At which pressure does the lattice parameter b of BiSbTe2O2 (Cmmm) reach 11.98 Å, within 0.03 Å? I ran PBE calculations in VASP 6.6.1 to find out. The settings we could run are 0, 1.5, 3, 4.5 and 6 GPa. Nothing in between was computed.

Run 1 at 0 GPa comes out at 12.03 Å.

The value so far is too high. Since pressure usually shortens the lattice parameters, the next run goes to 3 GPa, which gives 11.77 Å.

The target lies between the results at 0 GPa and 3 GPa, so next is 1.5 GPa, between them. It gives 11.89 Å.

No setting hits the target. 0 GPa and 1.5 GPa are neighbours and their results bracket 11.98 Å, yet both fall outside the tolerance. Best of the two is 0 GPa at 12.03 Å. Interpolating linearly, the target would be reached near 0.5 GPa.

A summary of each run follows, listed in the order it was done.

| pressure (GPa) | b (Å) |
|---|---|
| 0 | 12.03 |
| 3 | 11.77 |
| 1.5 | 11.89 |